To find the biaxial strain in the (0001) plane at which the density of Mg2AsCl (R3m) comes to 2.58 g/cm³ (within 0.01 g/cm³), I did a series of PET-OMat-S+D3(BJ) calculations with UPET. For the setting itself, the options are limited to -3, -1.5, 0, +1.5 and +3 %.

I started at 0 %, which gave 2.61 g/cm³.
With the current value too high, and given that stretching a crystal usually lowers its density, the sensible next step was +3 %. It produced 2.53 g/cm³.
From a linear estimate through the last two runs, the target should be at about +1.1 %. At +1.5 %, the nearest available setting, the result was 2.57 g/cm³.
This lands close enough to the target of 2.58 g/cm³, and the search ended after three runs.